SnPb3S4 (Cmmm): setting the density by pressure

We look for the pressure that brings the density of SnPb3S4 (Cmmm) to 7.8 g/cm³ (tolerance 0.1 g/cm³), calculating with PBEsol in VASP 6.6.1. Only the settings 0, 2, 4 and 6 GPa are available for runs.

Starting at 2 GPa, the result is 7.4 g/cm³.

The value so far is too low. Since pressure raises the density, the next setting is 4 GPa, which gives 7.6 g/cm³.

A straight line through the two latest runs hits the target near 6.0 GPa, so the next run is at 6 GPa. It gives 7.8 g/cm³.

The result lies within the tolerance, and the search ends after three runs.